Using PET-OMat-S in UPET, we determine the biaxial strain in the (001) plane at which Ni2P2O7 (P2_1/c) attains a strain normal to the plane of −1.097 %, to within 0.200 %. We compute this quantity only at -2, -1, +1 and +2 %.

The search begins at +2 %, which yields −1.950 %. Because a crystal that is stretched in a plane usually gets thinner across it and the present value is too low, we choose +1 % as the next setting. It gives −0.977 %. This run satisfies the tolerance and completes the search. The runs, interpolated, reach precisely −1.097 % at approximately +1.12 %.